The aim is to find which of 13 crystals that contain gallium has a minimum direct gap of 1.884 eV to within 0.100 eV. Candidates are taken one at a time and calculated with r2SCAN in the unnamed plane-wave code. Earlier calculations provide the volume per atom of every candidate, as summarized in the following table.

```
candidate           volume per atom (Å³)
CaGaAsO (P6_3mc)                    18.9
AlGaIn2S6 (Cm)                      21.2
Al3Ga3Sb5As (P3m1)                  28.0
Ga3AlN4 (Cm)                        11.1
GaBAs2 (R3m)                        18.1
AlGaCu2Te4 (I-4)                    27.4
AlGa2InSb4 (R3m)                    30.6
LaGa2BiO6 (I-42m)                   11.6
AlGa5P6 (Cm)                        20.3
MgGa2SiN4 (I-42m)                   10.9
GaAgTe2 (I-42d)                     30.7
Sr2GaSbO6 (I4/m)                    12.2
BaGaBO3F2 (P-62c)                   12.4
```

In crystals that contain gallium, as earlier results show, the minimum direct gap mostly decreases as the volume per atom becomes larger. This served as our guide in the search.

First we calculate AlGa2InSb4 and obtain 0.234 eV. To bring the value up, we take AlGaIn2S6, which has a smaller volume per atom (21.2 Å³). This gives 1.896 eV. This crystal is the one the search was after. Finding it took two runs in total.